**Finding a target volume per atom among crystals of space group P4/mmm that contain oxygen**

Goal: pick, from 15 crystals of space group P4/mmm that contain oxygen, a crystal with a volume per atom of 12.5 Å³ within 0.1 Å³. The volume per atom comes from PET-OMAD-S runs in UPET 0.3.1, one candidate at a time.

Each candidate's mean atomic mass is already known and appears below.

| candidate | mean atomic mass (u) |
|---|---|
| LiInO | 46 |
| Ba2ZrNbO6 | 55 |
| SrCaTi2O6 | 32 |
| ZrNbPb2O6 | 69 |
| ReMoO6 | 47 |
| YCd4SbO4 | 72 |
| MgZnO2 | 30 |
| BaTi2PbO6 | 54 |
| CaCdO2 | 46 |
| Ba2TiNbO6 | 51 |
| LaTiSO2 | 50 |
| BaCaZr2O6 | 46 |
| Zn2SO | 45 |
| Sr2TiSnO6 | 44 |
| V6Cu2CO | 46 |

Earlier results show a trend within crystals of space group P4/mmm that contain oxygen. A higher mean atomic mass mostly comes with a larger volume per atom, which points to the next candidate.

The search begins with SrCaTi2O6. Its volume per atom comes out at 11.5 Å³.

The result falls short of the target. We move to a higher mean atomic mass and take Sr2TiSnO6 (44 u), which yields 12.6 Å³.

This crystal meets the target of 12.5 Å³, so the search ends after two runs.